**Al2GaIn2P5 (Cm): the biaxial strain in the (100) plane required for a prescribed mean nearest-neighbour distance**

Calculations at the GFN1-xTB level in tblite were used to locate the biaxial strain in the (100) plane at which Al2GaIn2P5 (Cm) attains a mean nearest-neighbour distance of 2.4339 Å, to within 0.0008 Å. Runs can be carried out only at 0, +0.75, +1.5 and +2.25 %, with no intermediate settings.

The search starts at 0 % with a result of 2.4287 Å. With the current value too low, the choice of the next setting follows from the fact that stretching a crystal usually moves its atoms apart. Accordingly, +0.75 % is calculated next and yields 2.4343 Å. The result lies close enough to 2.4339 Å to fall within the tolerance, and no further runs are needed. By interpolating between the calculated points, we estimate that exactly 2.4339 Å is reached near +0.696 %.